### Step by step: matching a target band gap among crystals that contain phosphorus

Our goal is a crystal with a band gap of 1.24 eV, within 0.05 eV, chosen from 9 crystals that contain phosphorus. The calculations use PBE in FLEUR, and we run them for one candidate at a time. Before these calculations, the crystal structures had been relaxed with PBEsol. For each candidate, the mean atomic mass is already available. The table below lists it.

| candidate | structure | mean atomic mass (u) |
|---|---|---|
| LiMgP | half-Heusler | 21 |
| Mg3AsP | Pmm2 | 36 |
| Al5As3P2 | R3m | 42 |
| RuOs3P8 | C2/m | 77 |
| Ru2P | P-62m | 78 |
| GaIn2AsP2 | Imm2 | 73 |
| Rh2P | Pnma | 79 |
| Ga3As2P | P3m1 | 65 |
| Al2Ga2As3P | P-4m2 | 56 |

When we choose among the candidates, a pattern from earlier results helps. In crystals that contain phosphorus, those with a higher mean atomic mass mostly have a smaller band gap.

To begin, we calculate Ga3As2P and obtain a band gap of 0.83 eV.

Too low, so next comes Al5As3P2 with a lower mean atomic mass of 42 u, giving 1.37 eV.

The result is above the target. Moving to a higher mean atomic mass leads to Al2Ga2As3P, whose mean atomic mass is 56 u. The calculation gives 1.21 eV.

This falls within the tolerance, so the search is complete after three runs, and this crystal is our answer.